### Finding the biaxial strain in the (0001) plane that gives GaGe2SbTe5 (P3m1) a chosen mean nearest-neighbour distance

For GaGe2SbTe5 (P3m1), we search for the biaxial strain in the (0001) plane that brings the mean nearest-neighbour distance to 2.888 Å, accepting any result within 0.001 Å. All runs use LDA in CP2K. Runs are available at -0.5, 0, +0.5 and +1 % and at no other settings.

The first run, at 0 %, gives 2.883 Å. The value obtained so far is too low. Since stretching a crystal usually moves its atoms apart, the next run uses +0.5 %, which gives 2.888 Å. The result is close enough to the target of 2.888 Å, and no further runs are needed.